Among crystals that contain oxygen: which crystal has the band gap we need

Which of 16 crystals that contain oxygen has a band gap of 3.362 eV, within 0.200 eV? We calculate the band gap with PBEsol in VASP, one candidate at a time.

From earlier calculations, each candidate has a known formation energy. The table collects them.

```
candidate	formation energy (eV/atom)
Li2TaOsO6 (R3)	-2.0414
BaTiO3 (Amm2)	-3.2210
Li2AlGaO4 (Pmn2_1)	-2.4385
Na6AgAuO2 (Fm-3m)	-0.7047
NbPbO3 (I4/m)	-2.0133
MgHgSi2O6 (R3)	-2.2646
Ca2NiCuO6 (P4/mmm)	-1.4904
Ba2YTaO6 (Fm-3m)	-3.3016
Gd2Se2O (Pnma)	-2.5295
MgZrCdGeO6 (R3)	-2.3552
HfSnO2 (P321)	-1.6781
ZrHfO4 (I4_1/a)	-3.5920
VWO5 (Pmc2_1)	-2.1827
Li4Sn2S5O (Cm)	-1.0296
ZrPbBi2O6 (Pmm2)	-1.7197
Li4PbO4 (Cmcm)	-1.6681
```

To choose, we use what earlier results show for crystals that contain oxygen. Those with a higher formation energy mostly have a smaller band gap. First candidate: Ca2NiCuO6. Its band gap is 0.000 eV. We are below the target. So we look for a lower formation energy. Ba2YTaO6, at −3.3016 eV/atom, gives 3.370 eV. It meets the target within the tolerance. We have found our crystal.